The volume per atom of ZrAg (P4/nmm) depends on the pressure. The setting at which it reaches 19.2 Å³, within 0.1 Å³, is located here by calculations with optB88-vdW in SIESTA 5.4.2. It should be understood that results can be obtained solely at 0, 3, 6, 9 and 12 GPa.

Starting at 12 GPa, one obtains 18.5 Å³. At this stage the result is too low. It is known that pressure lowers the volume per atom, and the search therefore moves to 9 GPa, where the value is 18.8 Å³. A straight line through the last two runs reaches the target at about 5.0 GPa. The nearest available setting is 6 GPa, which gives 19.2 Å³. The deviation from the target is within the tolerance, and the search ends here.